Target: an electron affinity of 4.12 eV for CaC2 (I4/mmm), within 0.05 eV. Setting varied: thickness of a film with (001) faces. Method: HSE06 in VASP. Keep in mind that the geometries come from an earlier relaxation with r2SCAN. For this question, the choice is limited to 6.3, 9.5, 12.7 and 15.8 Å, since those are the only settings at which runs are possible.

At 12.7 Å, the result is 3.99 eV. Too low. One run is not enough to know which way to go, so the next run is at 9.5 Å. It gives 3.86 eV.

Since the last step went the wrong way, we go to the other side, to 15.8 Å, and get 4.15 eV. That meets the target within the tolerance, which ends the search after three runs.